This page records a search for the pressure at which the lattice parameter b of TaSbO5 (Cmmm) comes to 7.95 Å, with a tolerance of 0.07 Å. All runs use PET-OMAD-S in UPET 0.3.1. The runs are restricted to 0, 5, 10 and 20 GPa. No other settings can be used.

At 0 GPa, the first value obtained is 9.27 Å.

The value so far is too high. Since pressure usually shortens the lattice parameters, the next run moves to 10 GPa, which gives 8.59 Å.

A linear estimate from the last two runs gives about 19.4 GPa. The nearest setting we can use is 20 GPa, and it yields 7.96 Å.

That is close enough to the target of 7.95 Å, and the search stops after three runs.

For reference, all runs are set out here in chronological order.

```
pressure (GPa)  b (Å)
0                9.27
10               8.59
20               7.96
```